We want to find the share of Ge replaced by Si at which TiCoGe (P-62m) has a mean nearest-neighbour distance of 2.4210 Å, within 0.0004 Å. The runs are done with PBE, using VASP. It is worth stating the constraint explicitly: the only settings available for runs are 0, 33.3, 66.7 and 100 %.

The first calculation is done at 33.3 %. It gives 2.4219 Å. That is too high, and from one run we cannot tell which way to go. So we try 0 % as well, which gives 2.4691 Å. That moved away from the target. The next run is on the other side, at 66.7 %, and gives 2.4208 Å. The result is close enough to the target of 2.4210 Å, and no further runs are needed.